We look for the biaxial strain in the (111) plane that gives C (diamond) an in-plane stress of −20.7 GPa, within 2.0 GPa, using PBE+D4 calculations in CP2K. For this exercise, the available settings are limited to -1.5, -0.75, +0.75 and +1.5 %.

The first run, at +0.75 %, gives 9.1 GPa. So far the result is too high, and it is known that more stretching needs more tensile stress. The search therefore continues with −0.75 % and obtains −9.8 GPa. Drawing a straight line through the last two results gives an estimate of about −1.62 %. We run at −1.5 %, the nearest available setting, and get −20.3 GPa. That is close enough to −20.7 GPa to lie within the tolerance, so the search stops after three runs.

All the runs from this section are collected in the following table, in the order they were carried out.

| strain (%) | in-plane stress (GPa) |
|---|---|
| 0.75 | 9.1 |
| −0.75 | −9.8 |
| −1.5 | −20.3 |